The question for this part of the work was at what strain along [0001] under uniaxial stress the density of AlFeBi2O6 (R3) comes to 7.974 g/cm³, within 0.007 g/cm³. We answered it with MACE-MPA-0 calculations in MACE. Only the settings 0, +0.75, +1.5 and +2.25 % were available for runs, and no values between them have been computed.

The first run, at 0 %, gave 8.021 g/cm³. Since stretching a crystal usually lowers its density, and the value found so far was too high, the search shifted to +0.75 %, where the result was 7.975 g/cm³. This lies within the tolerance, so the search ended here after two runs.